For ZrVSiGe (Pmm2), we vary the pressure and calculate the lattice parameter c with PET-MAD-S 1.6 in UPET until it meets 4.769 Å, within 0.007 Å. Only the settings 0, 2.5, 5, 7.5 and 10 GPa are available for runs.

The first run, at 0 GPa, gives 4.885 Å. The current result is too high, and pressure usually shortens the lattice parameters. The next run therefore uses 5 GPa and yields 4.808 Å. A linear estimate from the last two runs puts the target near 7.5 GPa. We run at 7.5 GPa, the closest available setting, and obtain 4.772 Å. This lies within the tolerance of the target, so the search ends here.